## Steering the lattice parameter a of MgZn3Cd2O6 (Cm) with the pressure

The lattice parameter a of MgZn3Cd2O6 (Cm) should come to 12.2533 Å, within 0.0100 Å. The question is which pressure achieves this, and r2SCAN calculations in VASP 6.6.1 settle it. The calculations could be run only at 0, 5, 10 and 15 GPa.

The first run, at 0 GPa, gives 12.3644 Å. The value stands too high at this point. Because pressure usually shortens the lattice parameters, the right move is clear. The search goes to 10 GPa. There it finds 12.1533 Å. A straight line through the last two runs reaches the target at about 5.3 GPa. The nearest available setting is 5 GPa, which gives 12.2474 Å. The search ends at 5 GPa, with a value of 12.2474 Å. It met the target after three runs.